## Finding a suitable transverse speed of sound among crystals of space group R-3m

Which of 12 crystals of space group R-3m has a transverse speed of sound of 3.055 km/s, to within 0.100 km/s? We calculate the transverse speed of sound for one candidate at a time, using PET-MAD-S 1.6 in UPET 0.3.1. From earlier calculations we already know the volume per atom of each candidate:

| candidate | volume per atom (Å³) |
|---|---|
| Ge3Sn3N8 | 11.53 |
| HfGe5N8 | 10.49 |
| K4CdSb2 | 44.91 |
| Rb4ZnP2 | 38.29 |
| LiAu4 | 16.85 |
| ZrHfTi2N4 | 10.73 |
| Y2ScInN4 | 13.26 |
| Sc2GeTe | 23.33 |
| Cs2Rb2PI | 54.26 |
| TaVSi2 | 15.54 |
| Zn6AsP3 | 18.46 |
| CaGa2Sb2 | 28.03 |

Earlier results for crystals of space group R-3m show that those with a larger volume per atom mostly have a lower transverse speed of sound. We use this to guide our choice. The first candidate is Rb4ZnP2. Its transverse speed of sound comes out as 1.519 km/s. That falls short of the target, so we choose a candidate with a smaller volume per atom, namely Zn6AsP3 at 18.46 Å³. The calculation gives 2.773 km/s. Using a linear estimate from the last two results, the target should lie at a volume per atom of about 14.00 Å³. The nearest candidate left is Y2ScInN4, at 13.26 Å³, which gives 4.127 km/s. A straight line through the last two results puts the target at a volume per atom of about 17.38 Å³. Of the crystals left, LiAu4 comes nearest, with 16.85 Å³, and it gives 1.217 km/s. Fitting a straight line to the last two results, we expect the target near a volume per atom of 14.58 Å³. We try TaVSi2, the nearest remaining candidate at 15.54 Å³, and get 3.036 km/s. That is close enough to the target of 3.055 km/s, so the search ends with this crystal.